**Tuning the minimum direct gap of Al2Ga2InN5 (Cm) by strain along [001] under uniaxial stress**

Calculations (PBEsol, VASP) are used to find at which strain along [001] under uniaxial stress the minimum direct gap of Al2Ga2InN5 (Cm) equals 1.548 eV, to within 0.007 eV. Only the settings 0, +0.8, +1.6 and +2.4 % are available for calculation.

At +1.6 %, 1.530 eV is obtained. Below target. To learn the direction, 0 % is tried next: 1.599 eV.

The results at 0 % and +1.6 % bracket the target. +0.8 %, between them, gives 1.565 eV. No setting meets the tolerance. The target of 1.548 eV lies between the results for +0.8 % and +1.6 %, which are neighbouring settings, but neither result is close enough. The closest is +0.8 %, with 1.565 eV. A straight line between the two results reaches the target at about +1.19 %.